We search 10 crystals that contain manganese for a volume per atom of 16.7 Å³, within 0.2 Å³, running PBE+U in VASP 6.6.1 on a single candidate at each step. The table below lists the known mean atomic mass for every candidate.

| candidate | structure | mean atomic mass (u) |
|---|---|---|
| RbMn3NiO8 | C2/m | 33.6 |
| Sr2MnGaO5 | Ima2 | 42.2 |
| MnTl3CoO8 | P2_1/m | 65.8 |
| Li14MnCoO9 | P3 | 14.2 |
| Sr4MnRuO8 | Cmmm | 45.3 |
| Ca5TiMn4O15 | Pmm2 | 28.3 |
| LiVMnO5 | Pmn2_1 | 24.1 |
| Mn2OF5 | Pc | 27.6 |
| Ca3MnIrO6 | R-3c | 42.1 |
| Er3V3Mn2O14 | R-3m | 44.9 |

Earlier results for crystals that contain manganese show that those with a higher mean atomic mass mostly have a larger volume per atom. This guides the choice of the next candidate.

A calculation on Sr2MnGaO5 opens the search and returns 13.9 Å³. Since the value is too low, the next choice is MnTl3CoO8, with a higher mean atomic mass of 65.8 u. The calculation returns 16.8 Å³. The search therefore ends with this crystal as the one sought.